### What thickness of a film with (0001) faces gives In2O3 (R-3c) the band gap we want?

The question here is which thickness of a film with (0001) faces brings the band gap of In2O3 (R-3c) to 1.098 eV, within 0.020 eV. We answer it with PBE calculations in CP2K 2026.2. The possible settings are 7.3, 9.7, 12.1 and 14.6 Å. Runs at other values are not an option.

We start at 14.6 Å and get 1.049 eV. The opening run sat at one end of the range of settings, and its value was too low. With only one direction left to explore, we move to 12.1 Å, which produces 1.107 eV. This is close enough to the target of 1.098 eV, and the search stops.